Which biaxial strain in the (001) plane gives WMo3O12 (Pm) a minimum direct gap of 2.455 eV, within 0.020 eV? Runs with rev-vdW-DF2 in Quantum ESPRESSO 7.5 settle this. The runs are restricted to -0.75, 0, +0.75 and +1.5 %, and no other settings are available.

At +0.75 % the result is 2.353 eV.

Since the result falls short of the target and one run gives no direction, we next try 0 % and obtain 2.243 eV.

Linearly, the target would lie at about +1.45 %. The closest setting available is +1.5 %. It gives 2.450 eV.

This falls within the tolerance, which ends the search.